There are 9 crystals that contain ruthenium to choose from. We want one whose maximum zone-centre phonon frequency without LO shift is 961.5 cm⁻¹, within 20.0 cm⁻¹, and we calculate one candidate at a time with SevenNet-l3i5 in SevenNet.

For every candidate, the volume per atom is already known from earlier calculations. Here they are.

```
candidate,structure,volume per atom (Å³)
CoPd2RuGe2,P-6m2,14.004
Sc2AlRuO6,P4/mmm,10.624
MnAl4NiRu2,Cmmm,13.399
Ni5CuRu,P-6m2,11.486
Sr2HfRuO6,I4/m,13.222
Ba2TiRuO6,Fm-3m,13.237
CoNiRuSi6,I4mm,13.703
BaSrRu2O6,Imm2,13.062
MgRuO3,R-3,10.819
```

For crystals that contain ruthenium, earlier results suggest a pattern. Where the volume per atom is larger, the maximum zone-centre phonon frequency without LO shift is mostly lower. We let this guide the search.

Our first calculation is for CoPd2RuGe2. The maximum zone-centre phonon frequency without LO shift is 249.4 cm⁻¹. Too low. To bring the value up, we move to a smaller volume per atom. The next candidate is Sc2AlRuO6 with 10.624 Å³, and it gives 956.3 cm⁻¹. That is close enough to 961.5 cm⁻¹, and the search ends with this crystal.